**Screening crystals that contain rhodium for a target density**

The workflow calculates the density of 12 crystals that contain rhodium, one at a time. It stops when a result lies within 0.200 g/cm³ of 12.019 g/cm³. The calculations use PBE in the unnamed plane-wave code. The table below gives the known mean atomic mass of each candidate.

| candidate | structure | mean atomic mass (u) |
|---|---|---|
| Co3Rh3WMo | P-4m2 | 96 |
| NiRhPb4 | I422 | 165 |
| Al7Co4Rh3 | P3m1 | 52 |
| Co4Ni2Rh | R3m | 65 |
| NiPtRh2Pb8 | P422 | 176 |
| Cs4PtRhF12 | P-3m1 | 59 |
| Al6NiRh3Ir2 | Pmmm | 76 |
| Al6NiRh3IrRu | Fmmm | 69 |
| MnRh2Sn | Heusler | 95 |
| LaRhO3 | R-3c | 58 |
| Co6Ni5Rh | P3m1 | 62 |
| YRh3C | Pm-3m | 82 |

For crystals that contain rhodium, earlier results show a trend. Where the mean atomic mass is higher, the density is mostly higher. The choice of candidates follows this trend.

The first candidate is Cs4PtRhF12. Its density comes out as 4.812 g/cm³. The value falls short of the target. A crystal with a higher mean atomic mass is chosen next: NiPtRh2Pb8, at 176 u. It gives 12.670 g/cm³. The linear estimate through the last two points is a mean atomic mass of about 166 u. No remaining candidate matches it exactly. NiRhPb4 is nearest, at 165 u, and gives 12.146 g/cm³. The sought crystal has been found. No further candidates are checked.